Search over thickness of a film with (11-20) faces for the electron affinity of ZnCdO2 (P3m1)

For ZnCdO2 (P3m1), the thickness of a film with (11-20) faces giving an electron affinity of 4.71 eV, within 0.02 eV, was sought. The runs used PBEsol in GPAW. The crystal structures had been relaxed with r2SCAN before these calculations. Runs were available for 5.1, 6.8, 8.4 and 10.1 Å, and only for these.

The search began at 6.8 Å, which gave 4.94 eV. Too high so far. The direction could not be told from one run, so a run at 8.4 Å was added, which gave 4.99 eV. The last step went the wrong way, so 5.1 Å, on the other side, was run next. It gave 4.72 eV. Since this met the target within the tolerance, the search was complete after three runs.